We want the pressure at which the mean nearest-neighbour distance of Al4GeC2 (R3m) comes to 2.092 Å, give or take 0.002 Å, and we are finding it with r2SCAN in the unnamed plane-wave code. For now, the set of settings we can run is limited to 0, 3, 6 and 9 GPa.

The first run, at 0 GPa, gives 2.121 Å. Our current value is too high, and pressure usually brings the atoms closer together. That tells us which side to search, so the next setting was 3 GPa, giving 2.104 Å. The linear estimate from the two most recent runs is about 5.1 GPa, so we went to the nearest available setting, 6 GPa. That gives 2.091 Å. This is close enough to the target of 2.092 Å, and we stop after three runs.